Task: tune the biaxial strain in the (100) plane until W4TeSe6S (Cm) has a mean nearest-neighbour distance of 2.5044 Å, within 0.0008 Å. All runs are r2SCAN+D3(BJ) in VASP. The available settings are limited to -2.25, -1.5, -0.75 and 0 %, and the answer must be sought among these.

We started at 0 % and got 2.5148 Å.

−1.5 % is the next setting to try, since the current value is too high and stretching a crystal usually moves its atoms apart. It comes out at 2.5060 Å.

Still not there, though the direction is right. At −2.25 % we get 2.5019 Å.

This search ends without a match. The target, 2.5044 Å, lies between the results of the neighbouring settings −2.25 % and −1.5 %, and neither is close enough. −1.5 % comes nearest, giving 2.5060 Å. A linear estimate puts 2.5044 Å at roughly −1.79 %.